**SnO2 (rutile): finding the thickness of a film with (100) faces that gives a chosen electron affinity**

Goal: find the thickness of a film with (100) faces at which SnO2 (rutile) has an electron affinity of 6.49 eV (±0.03 eV). All runs used PBE+D3(BJ) in GPAW. Relaxation was done separately, with PBEsol. Runs are only available at 4.8, 7.2, 9.5 and 11.9 Å.

The first run, at 9.5 Å, gives 6.35 eV.

That is too low, and one run doesn't tell which way to go, so I tried 11.9 Å: 6.47 eV.

This is within the tolerance, and the search is done.